Problem: at which share of Cl replaced by I does the mean nearest-neighbour distance of NaCl (rock salt) reach 2.806 Å, to within 0.010 Å? This is answered by calculations with PBEsol in SIESTA 5.4.2. Only 0, 33.3, 66.7, 83.3 and 100 % may be used as settings for the runs.

We start at 33.3 % and obtain 2.836 Å. This is too high, and one run does not show which way to go, so a second run is made at 83.3 %. It gives 3.033 Å. Wrong direction. The next run is on the other side, at 0 %, and gives 2.809 Å. That is close enough to the target, so we stop here.